The question was which biaxial strain in the (0001) plane gave HfSiC2 (P3m1) an elastic constant C13 of 135.68 GPa, within 0.60 GPa. It was answered with calculations using PBEsol in Quantum ESPRESSO. Runs were possible only at the following settings: -1.6, -0.8, 0, +0.8 and +1.6 %.

Starting at +1.6 %, the calculated value was 124.65 GPa. A value that was too low came from the first run, which had used the setting at the end of the range. The search therefore continued with 0 % on the only side left, and this run gave 131.39 GPa. The last two runs, joined by a straight line, pointed to about −1.02 %. At −0.8 %, the closest available setting, the result was 133.88 GPa. A linear estimate from the last two runs put the target at about −1.38 %, so the next run was made at the nearest available setting, −1.6 %. It gave 135.77 GPa. The tolerance was met at this point, and the search ended.